Using BEEF-vdW in VASP, I searched for the biaxial strain in the (110) plane that gives CdCu2SnTe4 (I-42m) an in-plane stress of -1.31 GPa, within 0.20 GPa. Only the settings -2.4, -1.2, +1.2 and +2.4 % can be calculated here.

Starting at -1.2 %, I get -0.84 GPa. The last result was too high. Since more stretching needs more tensile stress, the target lies toward -2.4 %, and that run gave -1.74 GPa. None of the available settings gives a result within the tolerance. The target of -1.31 GPa sits between the values for -2.4 % and -1.2 %, which are neighbours. Of the two, -2.4 % is closer, at -1.74 GPa. Drawing a straight line between them, I estimate the target at about -1.8 %.